The question is which of 13 crystals of three elements reaches an elastic constant C12 of 28.68 GPa, within 5.00 GPa. I compute the candidates one by one with MACE-MPA-0 in MACE. Earlier calculations provide the mean nearest-neighbour distance for each candidate, as follows.

\begin{tabular}{lr}
\hline
candidate & mean nearest-neighbour distance (Å) \\
\hline
GaIn3As4 (P3m1) & 2.611 \\
ScIn3O6 (P-3m1) & 2.145 \\
Sc2CoPb (P4/mmm) & 2.827 \\
Ti2Co3Si4 (P-3m1) & 2.325 \\
Cd2Sb2O7 (Fd-3m) & 2.068 \\
ScInN2 (P-3m1) & 2.299 \\
NaLiS2 (P3m1) & 2.464 \\
Ni3SO6 (R3) & 1.805 \\
Co7Ag2Sn3 (P3m1) & 2.526 \\
Ga2In5As7 (R3m) & 2.601 \\
TiSnO3 (cubic perovskite) & 2.135 \\
Ta3Fe3S8 (R-3m) & 2.283 \\
PdPt3Te8 (R-3) & 2.756 \\
\hline
\end{tabular}

My choice was guided by earlier results for crystals of three elements. In these, a larger mean nearest-neighbour distance mostly comes with a lower elastic constant C12.

My first calculation is for ScIn3O6 and gives 160.08 GPa.

Too high, so next comes PdPt3Te8 with a larger mean nearest-neighbour distance of 2.756 Å, giving 52.89 GPa.

To bring the value down, I pick Sc2CoPb, with a larger mean nearest-neighbour distance (2.827 Å), and get 26.97 GPa.

This is the crystal I was looking for.